Calculations with vdW-DF-cx in SIESTA, one candidate at a time, are used to find which of 9 crystals that contain molybdenum has a density of states near the Fermi level of 0.180 states/eV per atom, within 0.030 states/eV per atom.

Earlier calculations give the mean nearest-neighbour distance of each candidate, listed in the table below.

```
candidate    structure  mean nearest-neighbour distance (Å)
MoP2            Cmc2_1                                2.284
TiMo3CN3          P3m1                                2.152
VWMoS6              Cm                                2.381
WMo2              Fmmm                                2.723
WMoP2Br2         P-6m2                                2.553
TaIrWMo          F-43m                                2.737
NiPtMo2           Pmmm                                2.574
TaW2Mo          P4/mmm                                2.757
Mo3Sn2Pb2C3       P3m1                                2.328
```

For crystals that contain molybdenum, earlier results suggest that the density of states near the Fermi level tends to be higher when the mean nearest-neighbour distance is larger. We let this guide the search.

Starting with VWMoS6, we find a density of states near the Fermi level of 0.380 states/eV per atom. Too high. We therefore choose MoP2, whose mean nearest-neighbour distance is smaller (2.284 Å), and find 0.167 states/eV per atom. Since this crystal meets the target, the search is finished after two runs.